Which thickness of a film with (10-10) faces gives AlP (wurtzite) an ionisation energy of 6.26 eV? We accept results within 0.01 eV. The calculations use Quantum ESPRESSO with HSE06. The crystal structures were relaxed beforehand with r2SCAN. Only a fixed set of settings can be used. These are 6.7, 10, 13.4 and 16.7 Å.

We begin with 16.7 Å and obtain 6.15 eV. The first run already sat at an end of the range and came out too low. So the search can only move in one direction. We try 10 Å next. It gives 6.19 eV. This is closer, but still short of the target. The next run is at 6.7 Å, further on. The result is 6.26 eV. That is within the tolerance, so the search stops here.

The runs are summed up in the table that follows. They appear in the order in which they were made.

```
thickness (Å)  ionisation energy (eV)
16.7                             6.15
10                               6.19
6.7                              6.26
```